Among 9 crystals of space group Amm2, one with an electronic permittivity of 4.90, within 0.30, was sought. Candidates were calculated one after another with PBEsol, using Quantum ESPRESSO. The minimum direct gap of each candidate, known from earlier calculations, was as follows.

| candidate | minimum direct gap (eV) |
|---|---|
| NaNbO3 | 2.9 |
| TiSi3C4 | 1.6 |
| ScNbF8 | 4.2 |
| ZrSi3C4 | 1.5 |
| NbTlF8 | 2.1 |
| HfSi3C4 | 1.6 |
| PbTiO3 | 2.3 |
| LiNbO3 | 3.3 |
| Li5PS4Cl2 | 2.7 |

Among crystals of space group Amm2, a larger minimum direct gap had mostly gone with a lower electronic permittivity in earlier results. The choice was guided by this.

1. HfSi3C4 was calculated first. Its electronic permittivity was 9.89.
2. To bring the value down, NaNbO3 was calculated next, its minimum direct gap being 2.9 eV and thus larger. The result was 5.34.
3. The value lay above the target, so LiNbO3, with a larger minimum direct gap (3.3 eV), followed. It gave 4.91.

This was the crystal sought, and the search ended after three runs.